For AlIn2Sb2As (Imm2), we look for the biaxial strain in the (100) plane at which the mean nearest-neighbour distance comes to 2.630 Å, within 0.003 Å. Each run is a calculation with LDA in Quantum ESPRESSO. Calculations are available only at the following settings: 0, +1.2, +2.4 and +3.6 %.

We start at 0 % and obtain 2.588 Å.

The value so far is too low. Since stretching a crystal usually moves its atoms apart, the next setting should lie on the side this indicates, so we try +2.4 %. It gives 2.620 Å.

A linear estimate from the last two runs puts the target at about +3.1 %. The nearest setting we can use is +3.6 %, and it gives 2.636 Å.

The search ends without a matching setting. Between +2.4 % and +3.6 %, which lie next to each other, the result passes through 2.630 Å, but neither of them comes within the tolerance. Of the two, +3.6 % is closer, with 2.636 Å. Interpolating linearly, the target would be reached at about +3.1 %.